The share of Ge replaced by Si at which Ge (Cmcm) attains a given lattice parameter c

The question is at which share of Ge replaced by Si the lattice parameter c of Ge (Cmcm) reaches 6.62 Å, within 0.02 Å. Calculations with PBE in GPAW provide the answer. Only the settings 0, 25, 50, 87.5 and 100 % can be examined, as the runs are restricted to these values.

The search begins at 50 %, where the value is 6.53 Å. To learn how the value responds, a second run at 100 % follows the first, too low, result. It gives 6.37 Å. A straight line through the last two results reaches the target at about 22 %. The nearest available setting is 25 %, which gives 6.61 Å. This lies within the tolerance, and the search ended there.